# Tuning the band gap of W2SeS3 (single layer) by strain along a shortest lattice vector under uniaxial stress

At which strain along a shortest lattice vector under uniaxial stress does the band gap of W2SeS3 (single layer) come to 2.19 eV, within 0.02 eV? We answer this with calculations using HSE06 in VASP 6.6.1. Before these calculations, the structures were relaxed with a different method, PBE. Calculations were possible only at 0, +1, +2 and +4 %.

The first run, at 0 %, gives 2.30 eV.

Our first run used the outermost setting there is, and the value it gave is too high. That leaves just one side to explore, so we move on to +1 %, which yields 2.24 eV.

The straight line through the last two points meets the target at roughly +1.8 %. At +2 %, the closest available setting, the result is 2.18 eV.

Since the result now agrees with the target within the tolerance, no further runs are needed.